### Dependence of the surface energy of HfMoN2 (P-6m2) on thickness of a film with (11-20) faces

This search determines the thickness of a film with (11-20) faces that brings the surface energy of HfMoN2 (P-6m2) to 2.125 J/m² (tolerance 0.009 J/m²). Each run is a PBE calculation in VASP 6.6.1. Runs are available only at 4.4, 5.9, 7.4 and 8.9 Å.

A first calculation at 7.4 Å yields 2.086 J/m². The result is below the target. To learn the direction, a run at 8.9 Å follows, which gives 2.043 J/m². That moved away from the target. The search turns to the other side, at 4.4 Å, giving 2.228 J/m². Between 4.4 Å and 7.4 Å lies the target, so 5.9 Å is run and gives 2.120 J/m². This is within the tolerance, and the search ends.